The task here is to find the biaxial strain in the (010) plane at which the strain normal to the plane of ZrTi3O8 (Cm) comes to -1.567 %, within 0.200 %. We answer it by calculation with rigid-ion Morse in LAMMPS. For this question the available settings are -3, -1.5, +1.5 and +3 %, and the answer must be drawn from among them.

The first run, at +1.5 %, gives -1.066 %. The value so far is too high. Since a crystal that is stretched in a plane usually gets thinner across it, the next setting lies on the side that corrects this, and it is +3 %. It gives -2.224 %. Here the search finds no suitable setting. The target of -1.567 % falls between the results for +1.5 % and +3 %, yet both miss it by more than the tolerance. The best available choice is +1.5 %, with -1.066 %. Linear interpolation between the two results suggests the target would be met at about +2.1 %.